# A screen of crystals that contain tin for a chosen elastic constant C11

Calculations with PBEsol in VASP 6.6.1, performed for one candidate at a time, were used to find which of 12 crystals that contain tin has an elastic constant C11 of 144 GPa, within 9 GPa.

Below, the candidates are listed together with their volume per atom, taken from earlier calculations.

```json
[
  {"candidate": "NaSn2BiO6", "structure": "R3", "volume per atom (Å³)": 13.0},
  {"candidate": "Na2AgSn", "structure": "F-43m", "volume per atom (Å³)": 21.7},
  {"candidate": "SiSn2Pb", "structure": "P-4m2", "volume per atom (Å³)": 32.0},
  {"candidate": "Hf2SiSnO8", "structure": "I-4m2", "volume per atom (Å³)": 11.8},
  {"candidate": "Sr3SnO", "structure": "Pm-3m", "volume per atom (Å³)": 26.5},
  {"candidate": "Ni2PdSn", "structure": "Heusler", "volume per atom (Å³)": 13.6},
  {"candidate": "CdSnS2", "structure": "P4/mmm", "volume per atom (Å³)": 21.6},
  {"candidate": "Mg4TiSnO8", "structure": "F-43m", "volume per atom (Å³)": 10.9},
  {"candidate": "SnTe", "structure": "R3m", "volume per atom (Å³)": 31.1},
  {"candidate": "Sr2TiSnO6", "structure": "P4/mmm", "volume per atom (Å³)": 12.6},
  {"candidate": "Sn3N4", "structure": "Fd-3m", "volume per atom (Å³)": 13.2},
  {"candidate": "YCu2Sn", "structure": "Heusler", "volume per atom (Å³)": 17.5}
]
```

For crystals that contain tin, earlier results indicate that the elastic constant C11 is mostly lower where the volume per atom is larger. This served as a guide in the search.

The first candidate, Na2AgSn, gives an elastic constant C11 of 49 GPa.

With the value below the target, we turned to Ni2PdSn, whose volume per atom is smaller at 13.6 Å³, giving 179 GPa.

Assuming a linear relation between the last two points, the target corresponds to a volume per atom of roughly 15.8 Å³. Among the candidates left, YCu2Sn is closest at 17.5 Å³, and it yields 141 GPa.

No other candidates were needed, because this crystal meets the target of 144 GPa within the tolerance.